Finding the biaxial strain in the (001) plane that gives Zn2SO4 (P2/c) a chosen band gap

At which biaxial strain in the (001) plane does the band gap of Zn2SO4 (P2/c) come to 4.346 eV, within 0.005 eV? I used PBE0@PBE calculations in GPAW to find out. The crystal structures come from an earlier relaxation with PBE+D3(BJ). My runs can be set up at -1.5, -0.75, 0, +0.75 and +1.5 % and nowhere else.

My first run was at +0.75 %, and the result is 4.275 eV. The value is too low. With a single run the direction is not yet clear, so I tried −0.75 % next, which gives 4.326 eV. A straight line through the two latest runs points to about −1.34 %. The nearest available setting is −1.5 %, where I obtained 4.344 eV. That result lies close enough to the target of 4.346 eV, and the search stops after three runs.